Finding the pressure that gives Al2B3PN4 (Cm) a chosen band gap

I tried to determine the pressure at which Al2B3PN4 (Cm) reaches a band gap of 0.20 eV, allowing a deviation of 0.01 eV. All runs were done with rev-vdW-DF2 in Quantum ESPRESSO. Only 0, 1.5, 3, 4.5 and 6 GPa could be used as settings in my runs.

For a starting point I chose 3 GPa. This gave 0.25 eV. The value was above the target, but with only one run I did not know in which direction to change the setting. I therefore tried 4.5 GPa next and got 0.20 eV. Because this result is within the tolerance of the target, I did not need any further runs.